For In2TeC (R3m), we search for the biaxial strain in the (0001) plane that yields a strain normal to the plane of 0.992 %, allowing a deviation of 0.100 %. Each trial is a calculation with PBEsol in VASP. A run is possible at each of -2, -1, +1 and +2 %, and these are the only settings we can use.

A first calculation at +2 % returns -0.958 %. The result up to this point is too low. It is known that a crystal that is stretched in a plane usually gets thinner across it, so the setting has to be shifted accordingly, and with -1 % the calculation gives 0.492 %. A linear estimate from the last two runs places the target at roughly -2.0 %, so the next run is at the nearest available setting, -2 %. It gives 0.970 %. With this result inside the tolerance, the search stops, having taken three runs in total.

The following table brings together all of these runs and keeps them in the order in which they were made.

```
strain (%)	normal strain (%)
2	-0.958
-1	0.492
-2	0.970
```